We ask at which biaxial strain in its plane the minimum direct gap of Mg2Cd2I5Cl3 (single layer) reaches 2.200 eV, within 0.010 eV, and answer this with calculations using PBEsol in VASP 6.6.1. Runs are available at 0, +1, +2 and +4 % and at no other settings.

A first run at 0 % returns 2.143 eV. With the first run at the edge of the range and its value too low, every remaining candidate lies on one side. The search turns to +2 % and obtains 2.263 eV.

Drawing a straight line through the two latest results puts the target near +1.0 %. At +1 %, the closest setting on offer, the result is 2.205 eV. With this result inside the tolerance, the search concludes.

The next table sets out each of these runs in the order in which they were performed.

```
strain (%)  minimum direct gap (eV)
0                             2.143
2                             2.263
1                             2.205
```